## SnSeS (C2/m): solving for the strain along [010] under uniaxial stress at a wanted uniaxial stress

Calculations with LDA in VASP 6.6.1 were used to find the strain along [010] under uniaxial stress at which the uniaxial stress of SnSeS (C2/m) is −1.2 GPa, within 0.2 GPa. Only -2, -1, +1 and +2 % can be run, and nothing in between.

At −2 % the result is −2.2 GPa. The value so far is too low. Since more stretching needs more tensile stress, the next setting to try is +1 %, which gives 1.0 GPa. A straight-line estimate through the last two runs gives about −1.1 %. Running the nearest setting, −1 %, yields −1.1 GPa. The target was −1.2 GPa, and this result is within the tolerance, which ends the search.